The biaxial strain in the (11-20) plane required for a target mean nearest-neighbour distance in CdS (wurtzite)

We sought the biaxial strain in the (11-20) plane at which the mean nearest-neighbour distance of CdS (wurtzite) reaches 2.5792 Å within 0.0004 Å, using MACE-MPA-0 calculations in MACE. Calculations are available only at the following settings: 0, +0.5, +1 and +1.5 %.

We began at 0 %, which yields 2.5737 Å.

It is known that stretching a crystal usually moves its atoms apart. As the value so far was too low, the search moved to +0.5 %, where the result was 2.5763 Å.

A straight line through the last two runs reaches the target at about +1.06 %. The nearest available setting, +1 %, gives 2.5793 Å.

The result is within the tolerance, so no further runs were required.

The table below summarizes all runs described above, in chronological order.

```
strain (%)  mean nearest-neighbour distance (Å)
0                                        2.5737
0.5                                      2.5763
1                                        2.5793
```